Which of 14 crystals that contain lanthanum reaches a band gap of 1.9 eV, within 0.2 eV? To answer this, I computed the band gap of one candidate at a time with PBE0 in VASP 6.6.1. I took the crystal structures from earlier relaxations performed with PBE.

I list below the mean atomic mass of each candidate, which is known in advance.

| candidate | structure | mean atomic mass (u) |
|---|---|---|
| BaLa3As3S | P-6m2 | 101.36 |
| La2SbBrF2 | P4mm | 86.25 |
| LaScTa2O8 | P2 | 56.15 |
| LaY3O6 | Pm | 50.16 |
| Ba2LaNbO6 | Fm-3m | 60.25 |
| La2ScAlO6 | R-3 | 44.58 |
| LaYTa2O8 | P2 | 59.81 |
| La2YScO6 | Pm | 50.77 |
| BaLa3Sb3S | P-6m2 | 118.93 |
| Ba2LaSbO6 | Fm-3m | 63.13 |
| RbLaHf2O6 | P4/mmm | 67.74 |
| LaYO3 | P3m1 | 55.16 |
| La2O3 | P-3m1 | 65.16 |
| La2AlGaO6 | R-3 | 47.05 |

Earlier results for crystals that contain lanthanum show that those with a higher mean atomic mass mostly have a smaller band gap. I used this trend to guide the choice of candidates.

1. My first calculation was for LaYTa2O8, giving 6.3 eV.
2. That is too high. Moving to a higher mean atomic mass, I calculated BaLa3As3S, whose mean atomic mass is 101.36 u, and found 1.9 eV.

This matches the target of 1.9 eV within the tolerance, so the search ended here after two runs.